Among 12 crystals that contain sodium, one with a volume per atom of 27.607 Å³ is sought, within 0.400 Å³. The volume per atom comes from PBE+D4 runs in CP2K, one candidate after the other.

Candidates with their known mean atomic mass:

```
candidate	mean atomic mass (u)
K2NaSbS4 (I-42m)	43.9
NaAg2PS4 (P-42c)	49.7
KNa2SbS4 (I-42m)	41.9
NaLi3Cl4 (Pm-3m)	23.2
NaAlCuS3 (Imm2)	34.9
NaLiCl2 (P4/mmm)	25.2
NaTl (Fd-3m)	113.7
NaBiTeO (P4/nmm)	93.9
NaLi2Bi3S6 (C2/m)	71.3
NaBrO3 (P2_13)	30.2
NaNO2 (Imm2)	17.2
NaS (P6_3/mmc)	27.5
```

For crystals that contain sodium, earlier results link a higher mean atomic mass to a larger volume per atom in most cases, which helps pick the next candidate.

First: NaLiCl2. Result: 19.990 Å³. Too low. Next comes NaBiTeO, with a higher mean atomic mass of 93.9 u. Result: 22.755 Å³. The last result is too low. A higher mean atomic mass points to NaTl (113.7 u), which gives 27.461 Å³. This crystal meets the target of 27.607 Å³, and the search ends after three runs.